## The lattice parameter c of Ta2NbRu3 (P4/mmm) as a function of pressure

The question here is which pressure gives Ta2NbRu3 (P4/mmm) a lattice parameter c of 9.93 Å, within 0.01 Å, and we settled it with r2SCAN calculations in VASP. Calculations are available only at 0, 5, 10 and 20 GPa, so the answer is limited to these settings.

The search began at 0 GPa, where the value is 10.17 Å.

It is known that pressure usually shortens the lattice parameters. As the value so far is too high, the search turned to 5 GPa, where the result was 10.10 Å.

The last two runs, joined by a straight line, suggest roughly 17.1 GPa, and the nearest setting we could use, 20 GPa, yields 9.94 Å.

The target, 9.93 Å, is thus reached within the tolerance after three runs, and the search ends.